# Screening of crystals that contain aluminium for a target band gap

Among 11 crystals that contain aluminium, one with a band gap of 3.02 eV, within 0.10 eV, was sought. The band gap was calculated for one candidate at a time with GPAW 26.7.0 at the revPBE level. The crystal structures had been relaxed beforehand with PBE.

The mean atomic mass, already known for each candidate, is listed in the following table.

```
candidate          mean atomic mass (u)
Al4SbAs2P (P-42m)                  51.3
Al4NiCu (P4/mmm)                   38.4
AlGa3O6 (R-3)                      33.2
AlInCu2O4 (Pnnm)                   41.6
Sc2AlInO6 (R3)                     32.8
AlPtW6 (Pm-3)                     165.6
ScAlIn2N4 (Cmmm)                   44.7
Al2Cu (P4/mmm)                     39.2
Nb4AlTe8 (F-43m)                  109.2
Sc2AlGaN4 (P2/m)                   30.3
LaAlGe (I4_1md)                    79.5
```

For crystals that contain aluminium, it was found earlier that the band gap is mostly smaller where the mean atomic mass is higher. This trend is used in selecting candidates. The first candidate was Sc2AlInO6, for which a band gap of 3.70 eV was obtained. The value exceeds the target. Accordingly, Al4SbAs2P, whose mean atomic mass is higher at 51.3 u, was calculated next and yielded 0.68 eV. A linear estimate from the last two results placed the target at a mean atomic mass of about 37.0 u. The nearest candidate left was Al4NiCu (38.4 u), which gave 0.00 eV. Contrary to the rule of thumb, the result for Al4NiCu departed from the target. The mean atomic mass alone is thus insufficient as a guide, and the search was continued. Since the last result was too low, a candidate with a lower mean atomic mass was taken. For AlGa3O6 (33.2 u), 3.07 eV was obtained. The target of 3.02 eV is thus met within the tolerance, and the search is concluded after four runs.